The target is a lattice parameter a of 3.4929 Å for LuNbO4 (P-4m2), within 0.0010 Å, and the setting to find is the pressure. The runs used PET-OMAD-S in UPET. Runs are possible only at 0, 1.5, 3, 4.5 and 6 GPa.

Run one, at 0 GPa: 3.5079 Å. The value so far is too high. Since pressure usually shortens the lattice parameters, the next run was 1.5 GPa, which gave 3.5005 Å. A linear estimate through the last two runs gives about 3.0 GPa. 3 GPa is the nearest setting there, with 3.4929 Å. The result is within the tolerance. The search is finished after three runs.